### Search over biaxial strain in the (001) plane for a given density of Au9HgSn2 (C2)

For Au9HgSn2 (C2), we look for the biaxial strain in the (001) plane at which the density equals 16.15 g/cm³ within a tolerance of 0.02 g/cm³. The answer is found by running r2SCAN calculations in the unnamed code at several settings. Calculations in this data set can be run only at 0, +1, +2 and +3 %, and no intermediate settings are available.

The initial run is made at 0 % and gives 16.26 g/cm³. The result up to here was too high. Given that stretching a crystal usually lowers its density, the appropriate next setting was +1 %, and it gave 16.15 g/cm³. This is within the tolerance of the target, so the search ended here after two runs.